Among 10 crystals of space group Pm that contain silicon, we look for one whose mean nearest-neighbour distance equals 2.5172 Å, within 0.0080 Å, calculating one candidate after another with LDA in SIESTA 5.4.2. For all candidates, the mean atomic mass is available beforehand, as listed below.

```
candidate	mean atomic mass (u)
CoNiPd2Si4	55.35
PtIr2RuSi4	99.12
Ni3PtSi4	60.44
TiNi2PdSi4	48.00
PdPtIr2Si4	99.78
Co4SiGe3	60.21
PdPt3Si4	100.50
NiPdPt2Si4	83.45
HfTa2WSi4	104.57
HfV2WSi4	72.07
```

The choice follows a trend in earlier results for crystals of space group Pm that contain silicon: where the mean atomic mass is higher, the mean nearest-neighbour distance is mostly larger as well.

We start with PdPt3Si4, which gives 2.4175 Å. To bring the result up toward the target, we choose a higher mean atomic mass: HfTa2WSi4 with 104.57 u, giving 2.5215 Å. After two runs, HfTa2WSi4 reaches 2.5215 Å and so meets the target of 2.5172 Å.